Among 11 platinum-doped crystals, we searched for one with a substitution energy of -1.58 eV to within 0.30 eV. Each candidate was calculated in turn with PBEsol as implemented in Quantum ESPRESSO.

Previous calculations give the distance to the site's neighbours of all candidates. They are summarised in the table that follows.

| candidate | crystal structure | defect | mean distance to neighbours (Å) |
|---|---|---|---|
| InPd5As | P4/mmm | Pt-doped, cell of 28 atoms | 2.83 |
| ZrO2 | P2_1/c | Pt-doped, cell of 24 atoms | 2.16 |
| Ti2Ag | I4/mmm | Pt-doped, cell of 27 atoms | 2.86 |
| Rh2O3 | R-3c | Pt-doped, cell of 40 atoms | 2.07 |
| Al3Cu2 | P-3m1 | Pt-doped, cell of 30 atoms | 2.63 |
| LiZn3SbO6 | R-3c | Pt-doped, cell of 44 atoms | 2.41 |
| Al4Ni3Cu | P4/mmm | Pt-doped, cell of 32 atoms | 2.58 |
| PdSb | NiAs type | Pt-doped, cell of 32 atoms | 2.76 |
| Ir | fcc | Pt-doped, cell of 27 atoms | 2.73 |
| LaAl2Ru2B | P4/mmm | Pt-doped, cell of 24 atoms | 2.13 |
| AuSn | NiAs type | Pt-doped, cell of 32 atoms | 2.77 |

Among platinum-doped crystals, a larger distance to the site's neighbours mostly goes with a lower substitution energy, according to earlier results. We use this to guide the search.

The first calculation, for Pt-doped LaAl2Ru2B, gave -0.34 eV. With the result above the target, we turned to Pt-doped LiZn3SbO6, whose distance to the site's neighbours of 2.41 Å is larger. It yielded 6.35 eV. The value for Pt-doped LiZn3SbO6 moved away from the target, which the rule of thumb did not predict. Other factors besides the distance to the site's neighbours are involved. To lower the result, the next candidate needed a larger distance to the site's neighbours. Pt-doped Ti2Ag, with 2.86 Å, gave -1.60 eV. It is therefore the crystal that was looked for. The search required three runs.